## Screening of crystals that contain magnesium for a chosen effective hole mass

I searched 10 crystals that contain magnesium for an effective hole mass of 0.29 mₑ within 0.01 mₑ. The effective hole mass of each candidate was computed individually with PBEsol+D3(BJ) in GPAW.

For each candidate, the band gap was already available from earlier calculations. These values are as follows.

```
candidate           band gap (eV)
Mg3P2 (P-3m1)               1.049
MgO (rock salt)             4.885
MgSiP2 (I-42d)              1.027
MgZn2SeS2 (P3m1)            1.846
CaMg2As2 (P-3m1)            1.085
MgHgS2 (R3m)                0.814
MgHgS2 (P-4m2)              1.189
MgSe (zinc blende)          2.663
CaMg2Bi2 (P-3m1)            0.585
CaMg2Sb2 (P-3m1)            0.628
```

In earlier results for crystals that contain magnesium, those with a larger band gap mostly had a larger effective hole mass. I relied on this when choosing the next candidate. A first calculation for CaMg2Bi2 gave 0.12 mₑ. With the result too low, a larger band gap was called for, and MgZn2SeS2 (1.846 eV) came next, giving 0.34 mₑ. A straight line through the last two results put the target at a band gap of about 1.559 eV. Of the remaining candidates, MgHgS2 (P-4m2) came nearest (1.189 eV) and gave 0.36 mₑ. Contrary to the rule, MgHgS2 (P-4m2) took the value further from the target, which shows that the band gap alone does not decide. To bring the value down, I chose MgHgS2 (R3m), whose band gap is smaller at 0.814 eV. Its result was 0.29 mₑ. This crystal is the one that was sought, and the search ended after four runs.